The question here is which of 14 films that contain lithium has an electron affinity of 2.1 eV, within 0.1 eV. The electron affinity is calculated one candidate at a time with PBEsol in GPAW 26.7.0. From previous calculations, the band gap is known for all of the candidates. These values are collected in the table.

| candidate | crystal structure | film | band gap (eV) |
|---|---|---|---|
| Li2CdSiO4(100) | C2/m | 9.6 Å | 2.2 |
| NaLiS2(010) | C2/m | 11.4 Å | 1.0 |
| LiAuTe4(010) | P2/c | 8.8 Å | 0.6 |
| Li3P(10-10) | P6_3/mmc | 10.9 Å | 0.4 |
| Li2LuBiS4(010) | C2/m | 9.6 Å | 1.1 |
| NaLiCl2(110) | P4/mmm | 5.4 Å | 5.4 |
| LiTeH(110) | Pmc2_1 | 3.7 Å | 3.2 |
| Li3ICl2(110) | I4/mmm | 13.7 Å | 4.7 |
| LiBeAs(100) | P4/nmm | 3.7 Å | 1.4 |
| LiGaSe2(110) | I-42d | 6.2 Å | 2.3 |
| LiSbTe2(100) | P-42_1m | 7.3 Å | 0.8 |
| Li2HCl(11-20) | R-3m | 8.3 Å | 3.4 |
| LiBC(11-20) | P6_3/mmc | 6.9 Å | 1.1 |
| Li2AlCuAs2(11-20) | R3m | 4.1 Å | 1.1 |

Earlier results for films that contain lithium show that those with a larger band gap mostly have a lower value of the electron affinity. This was used to guide the choice of candidates.

1. The search starts with LiGaSe2(110), which gives 3.6 eV.
2. Since the result is above the target, a crystal with a larger band gap is chosen next. This is Li3ICl2(110), whose band gap is 4.7 eV, and it gives 1.5 eV.
3. The value is too low. The next choice is therefore Li2HCl(11-20), which has a smaller band gap of 3.4 eV, and its result is 1.8 eV.
4. The result lies below the target, so LiTeH(110) is tried next, as its band gap is smaller (3.2 eV). It gives 2.1 eV.

Since this lies within the tolerance, this crystal is the one being searched for.